Goal: one of 12 films that contain silicon with an ionisation energy of 5.61 eV, within 0.10 eV. Candidates are calculated singly with PBEsol in VASP.

The table gives the mean nearest-neighbour distance of each candidate, taken from earlier calculations.

| candidate | crystal structure | film | mean nearest-neighbour distance (Å) |
|---|---|---|---|
| MgSiN2(010) | Pna2_1 | 16.2 Å | 1.806 |
| GaSiO3(11-20) | P-31m | 9.4 Å | 1.767 |
| SiGeN2O(001) | P2_1 | 4.8 Å | 1.705 |
| MgAl2Si2(11-20) | P-3m1 | 4.1 Å | 2.532 |
| Si2SnN4(010) | P2_1/m | 7.6 Å | 1.742 |
| Si2Ge2PN3O2(100) | – | 10 Å, P at the surface | 1.736 |
| SrAl2Si2(11-20) | P-3m1 | 10.4 Å | 2.608 |
| SiO2(001) | P4_12_12 | 5.2 Å | 1.572 |
| Sc2Si2O7(110) | C2/m | 10.1 Å | 1.712 |
| AlSiP3(001) | Pnma | 9.1 Å | 2.240 |
| MgSiAs2(110) | I-42d | 10.5 Å | 2.392 |
| ZrSiN2F2(010) | – | 7 Å, F at the surface | 1.744 |

Earlier results for films that contain silicon show that those with a larger mean nearest-neighbour distance mostly have a smaller value of ionisation energy. I use this to choose the next candidate.

First I calculate Si2Ge2PN3O2(100) and get 5.72 eV. The result is above the target. Next is GaSiO3(11-20), with a larger mean nearest-neighbour distance of 1.767 Å, which gives 7.42 eV. With GaSiO3(11-20) the result went the wrong way, which shows that the mean nearest-neighbour distance is not the only factor. I carry on. With the result too high, we turn to MgSiAs2(110), which has a larger mean nearest-neighbour distance (2.392 Å). Result: 5.21 eV. Linear estimate from the last two runs: a mean nearest-neighbour distance of about 2.279 Å. Of those left, AlSiP3(001) (2.240 Å) is nearest and gives 5.15 eV. The result for AlSiP3(001) moved away from the target, against the rule of thumb, so the mean nearest-neighbour distance is not all that counts. I continue the search. A crystal with a smaller mean nearest-neighbour distance is required because the result lies below the target. MgSiN2(010), with a mean nearest-neighbour distance of 1.806 Å, is calculated next and gives 5.54 eV. This crystal meets the target, and I end the search.